## Matching a wanted mean nearest-neighbour distance within a set of crystals that contain nickel

We look for a mean nearest-neighbour distance of 2.4875 Å, within 0.0100 Å, among 12 crystals that contain nickel. Each candidate is calculated separately. The method is MS2, the program VASP.

The table gives the known mean atomic mass of each candidate.

| candidate | structure | mean atomic mass (u) |
|---|---|---|
| KNaNiF6 | F-43m | 26 |
| MnNi3 | Cu3Au type | 58 |
| AlNi | CsCl type | 43 |
| NiCu2Sn | Heusler | 76 |
| CoNi2IrSi8 | P2/m | 49 |
| BeAlNi2 | Heusler | 38 |
| CoNiSiGe | P4mm | 55 |
| In3Ni2 | P-3m1 | 92 |
| FeNi | R-3m | 57 |
| CoNi2WSi8 | P2/m | 49 |
| CoNiSi | half-Heusler | 49 |
| CoNi3Si8 | C2/m | 38 |

Earlier results for crystals that contain nickel show a pattern. Those with a higher mean atomic mass mostly have a larger mean nearest-neighbour distance. We use this to choose the next candidate. We begin with AlNi and obtain 2.4756 Å. This is too low. So we pick a crystal with a higher mean atomic mass: CoNi2IrSi8, with 49 u. It gives 2.3208 Å. Against the rule of thumb, CoNi2IrSi8 takes us away from the target. The mean atomic mass is not the only factor. The search continues. To bring the result up, we pick a crystal with a higher mean atomic mass, namely NiCu2Sn at 76 u. The calculation gives 2.5746 Å. This lies above the target. So we move to a lower mean atomic mass. MnNi3 has 58 u and gives 2.4904 Å. This is the crystal we want. It took four runs to find it.